It is to be determined which of 13 crystals that contain phosphorus reaches a volume per atom of 13.0 Å³, with a tolerance of 0.7 Å³. The calculations are run one candidate at a time in VASP, with PBEsol. Known values of mean atomic mass for all candidates are given in the following table.

| candidate | mean atomic mass (u) |
|---|---|
| Ga7As3P4 (R3) | 59.8 |
| GaIn5Sb3As2P (Pm) | 99.2 |
| Ga3SbPN (P3m1) | 62.7 |
| MnCoAs2P2 (P2/m) | 54.3 |
| Cu3P (P-3m1) | 55.4 |
| Zn3SbP (Pmm2) | 69.8 |
| Al6Sb2As3P (C2) | 55.1 |
| Ga2PN (P4/mmm) | 46.1 |
| Rb2Au6P2IBr (P3m1) | 135.1 |
| In7As3P4 (R3m) | 82.3 |
| In3P2N (Imm2) | 70.1 |
| B6AsP5 (Cm) | 24.6 |
| Ga2In4Sb3P3 (Cm) | 88.1 |

Among crystals that contain phosphorus, a higher mean atomic mass has mostly been found together with a larger volume per atom in earlier results. The choice of the next candidate was guided by this.

First, B6AsP5 is tried, giving 11.9 Å³. With the result below the target, Ga2PN is calculated next, as its mean atomic mass of 46.1 u is higher. This yields 13.3 Å³. With this, the sought crystal is found, and no further candidates were calculated.